We sought, among 15 films with (001) faces that contain iridium, a crystal with a surface energy of 2.7 J/m², within 0.1 J/m². The surface energy was calculated for one candidate at a time with MACE-MPA-0 in MACE 0.3.16. The table below gives the mean nearest-neighbour distance of each candidate, taken from earlier calculations.

| candidate | crystal structure | film | mean nearest-neighbour distance (Å) |
|---|---|---|---|
| Ir(001) | fcc | 13.4 Å | 2.68 |
| Pd3Ir2(001) | Immm | 20.3 Å | 2.71 |
| PtIr3(001) | Pmmn | 10.9 Å | 2.65 |
| Ba2IrO4(001) | I4/mmm | 6.6 Å | 2.27 |
| IrGe(001) | Pnma | 12.5 Å | 2.48 |
| CoIrGe2(001) | P2_1 | 4.8 Å | 2.45 |
| IrWO4(001) | P2_1/c | 5.2 Å | 1.87 |
| Pt4Ir(001) | I4/m | 7.9 Å | 2.71 |
| IrRu(001) | Pmmn | 19.0 Å | 2.65 |
| CoIrSiGe(001) | P2_1 | 4.8 Å | 2.43 |
| IrO2(001) | rutile | 6.3 Å | 1.92 |
| CoIrSi2(001) | P2_1 | 9.3 Å | 2.37 |
| PtIrSi2(001) | P2_1/m | 18.3 Å | 2.42 |
| CoIr(001) | C2/m | 17.3 Å | 2.55 |
| NiIrRu2Ge2(001) | P-4m2 | 18.7 Å | 2.49 |

The choice of the next candidate draws on earlier results for films with (001) faces that contain iridium, in which a larger mean nearest-neighbour distance was mostly accompanied by a higher surface energy.

For IrRu(001), taken first, the result is 3.5 J/m². As the result exceeds the target, we turned to PtIrSi2(001), whose mean nearest-neighbour distance is smaller (2.42 Å). The calculated value is 1.7 J/m². The last two results, connected by a straight line, point to a mean nearest-neighbour distance of around 2.55 Å. Of those remaining, CoIr(001) lies nearest at 2.55 Å and yields 2.7 J/m². This crystal meets the requirement, and no further candidates were examined.